### Selecting among crystals that contain oxygen by electronic permittivity

This section identifies which of 8 crystals that contain oxygen reaches an electronic permittivity of 2.87 to within 0.06. Each candidate is calculated in turn with PBE in VASP. Structural relaxation had been carried out with PBEsol before the present calculations. Earlier calculations provide the minimum direct gap of each candidate, listed as follows.

```
candidate  structure  minimum direct gap (eV)
Li2HgGeO4     C222_1                    1.620
ZnCdSn2O6         R3                    1.436
BaTaSbO6        P312                    2.774
MgGeO3          C2/m                    2.803
AlGa2InO6         R3                    2.815
NaLi7O4           Cm                    4.399
SiGe2SnO8         P1                    3.433
YInO3            R3c                    2.842
```

Earlier results for crystals that contain oxygen link a larger minimum direct gap to a lower electronic permittivity in most cases, and the candidates are chosen accordingly.

The first candidate is ZnCdSn2O6, with a calculated electronic permittivity of 4.74. Since the result exceeds the target, the next candidate has a larger minimum direct gap. This is NaLi7O4 (4.399 eV), which gives 2.89. This crystal meets the target, and no further candidates are examined.